Choosing the biaxial strain in the (0001) plane for AlN (wurtzite) to reach a set volume per atom

The target is a volume per atom of 10.17 Å³ for AlN (wurtzite), to within 0.02 Å³. Runs with LDA in VASP 6.6.1 at different values of the biaxial strain in the (0001) plane are used to locate it. We were able to run the calculations at -2.4, -1.6, -0.8 and 0 %, and at no other settings.

Starting at −1.6 %, we obtain 10.04 Å³. With the value too low, the choice of the next setting follows from the fact that stretching a crystal usually gives it more volume. Accordingly, 0 % is tried next, and it yields 10.27 Å³.

From a straight line through the latest two values, the target falls at roughly −0.70 %. Running the nearest setting, −0.8 %, gives 10.16 Å³. The result is close enough to the target of 10.17 Å³, and the search stops after three runs.